For InS (single layer), we look for the share of S replaced by Te that brings the band gap to 1.53 eV, within 0.04 eV. Each setting is calculated with PBEsol, using VASP. The crystal structures were relaxed beforehand with PBE, a different method from the one used for these values. Only the following settings can be run: 0, 25, 50, 75 and 100 %.

Run 1 is at 100 %. It gives 1.15 eV.
Next run: 50 %, which gives 1.50 eV. It was chosen because the first run used a setting at one end of the range and gave too low a value, so all remaining candidates lie on one side.
The result falls within the tolerance. No further runs are needed.